At what thickness of a film with (110) faces does Ca3BN3 (P4/mmm) reach an ionisation energy of 3.468 eV, to within 0.010 eV? To find out, we run HSE06@PBE calculations in GPAW at several settings. The structures used here were relaxed beforehand with PBEsol. You can choose from 5, 7.5, 10 and 12.5 Å. Other settings cannot be run.

The first run, at 5 Å, gives 3.596 eV.

With the first run at the end of the range already too high, every remaining candidate lies on one side. The workflow picks 7.5 Å and obtains 3.589 eV.

Still short of the target after a step in the right direction. At 10 Å, further along, the value is 3.466 eV.

The result falls within the tolerance, which completes the search.